The question here is which of the 9 crystals of space group R3m comes to an effective electron mass of 0.067 mₑ, to within 0.010 mₑ. Calculations are done one candidate at a time, with revTPSS in VASP. The crystal structures had been relaxed beforehand with r2SCAN, not with the method used for these calculations. Previous calculations supply the band gap of each candidate, shown in the table that follows.

| candidate | band gap (eV) |
|---|---|
| Sc2Ga2InN5 | 0.870 |
| Zn5Te4Se | 0.892 |
| Ca3AsPO8 | 4.763 |
| Zn3CdSe3S | 1.329 |
| Cd5Te4Se | 0.589 |
| BaScNbSnO6 | 2.088 |
| ScZnInO4 | 1.816 |
| Al7Sb2As2P3 | 0.339 |
| MgScGaO4 | 3.314 |

For crystals of space group R3m, earlier results link a larger band gap to a larger effective electron mass in most cases, so candidates were chosen with this in mind.

Zn3CdSe3S is calculated first and gives 0.114 mₑ.

The value is above the target, so Zn5Te4Se is chosen for its smaller band gap of 0.892 eV. Its result is 0.116 mₑ.

Against expectation, Zn5Te4Se took the result away from the target. Clearly more than band gap is involved. The search proceeds with the remaining candidates. As the result exceeds the target, the next candidate has a smaller band gap. Cd5Te4Se (0.589 eV) yields 0.073 mₑ.

That matches 0.067 mₑ closely enough, so the search stops after three runs.